Matching a desired band gap among crystals of space group P3m1

Which of 13 crystals of space group P3m1 has a band gap of 0.506 eV, within 0.100 eV? To find out, the band gap is calculated with PBE0 in VASP 6.6.1, one candidate at a time. All values refer to crystal structures that were relaxed beforehand with PBE. What is known beforehand is the mean atomic mass of each crystal, listed in the table below.

```
candidate	mean atomic mass (u)
Ga2InAs3	79.84
MgZn2Te3	89.64
Zn5CdO6	44.61
YScO3	36.37
MgZn2S3	41.87
CdHgTeS	118.16
SiC	20.05
Al2InN3	35.13
Al2GaP2N	33.27
ZrHfSnO6	53.82
MgZn3Te2S2	67.47
Mg2Zn2TeSe3	67.99
MgZn2Se3	65.33
```

Past results for crystals of space group P3m1 suggest that a higher mean atomic mass mostly comes with a smaller band gap. The search leans on that tendency when picking candidates.

1. The search starts with MgZn3Te2S2, which gives 2.108 eV.
2. That is too high, so the next candidate should have a higher mean atomic mass: MgZn2Te3, with 89.64 u. It gives 2.794 eV.
3. With MgZn2Te3, the value went the wrong way, which shows that the mean atomic mass is not the only thing that matters. Even so, the search carries on. Being too high, the result points towards a higher mean atomic mass, so CdHgTeS is tried next. Its mean atomic mass is 118.16 u, and it yields 0.506 eV.

This result is close enough to the target of 0.506 eV, which makes this crystal the one sought.